# Searching crystals that contain niobium for a wanted longitudinal speed of sound

Which of 10 crystals that contain niobium has a longitudinal speed of sound of 6.864 km/s, within 0.100 km/s? To find out, we calculate the longitudinal speed of sound with SevenNet-l3i5 in SevenNet, one candidate at a time. We begin with what earlier calculations tell us: the volume per atom of every candidate, shown in the table below.

| candidate | structure | volume per atom (Å³) |
|---|---|---|
| Zr3NbO8 | Pmmm | 11.25 |
| Na8NbGaO8 | C2/m | 15.57 |
| NbWSi3C5 | P3m1 | 11.64 |
| NbCrN2 | R-3m | 9.69 |
| NbAlO4 | Cmmm | 10.68 |
| TaNbC2 | C2/m | 11.34 |
| TaNbC2 | Pmma | 11.35 |
| K8NbGaO8 | C2/m | 20.57 |
| Li2NbAsO6 | R-3 | 10.01 |
| LaScNb2O8 | C2 | 12.84 |

To choose among the candidates, we relied on a trend seen in earlier results for crystals that contain niobium: a larger volume per atom mostly goes with a lower longitudinal speed of sound.

1. We start with NbAlO4. Its longitudinal speed of sound is 8.457 km/s.
2. That is too high. The next candidate should have a larger volume per atom, so we choose LaScNb2O8, with 12.84 Å³, and obtain 5.712 km/s.
3. A straight line through the last two results puts the target at a volume per atom of about 11.93 Å³. Of the candidates left, NbWSi3C5 comes nearest, with 11.64 Å³, and it gives 6.562 km/s.
4. From a linear estimate based on the last two results, a volume per atom of about 11.21 Å³ should reach the target. The best match left is Zr3NbO8, at 11.25 Å³, which gives 7.768 km/s.
5. That lies above the target, so we move to TaNbC2 (Pmma), which has a larger volume per atom of 11.35 Å³. The calculation gives 6.819 km/s.

This crystal fulfils the target of 6.864 km/s. It is the one we were looking for, found after five runs.